### Which pressure brings HfTiO4 (I-4m2) to the wanted volume per atom?

At which pressure does the volume per atom of HfTiO4 (I-4m2) come to 12.6 Å³, within 0.1 Å³? We run PBE calculations in VASP to find out. We restrict the search to 0, 5, 10 and 15 GPa, since the setup allows runs at these settings only.

Our first run uses 0 GPa and returns 12.9 Å³. The current value is too high, and pressure lowers the volume per atom. The next run therefore uses 5 GPa and returns 12.6 Å³. This is within the tolerance, so the search ends.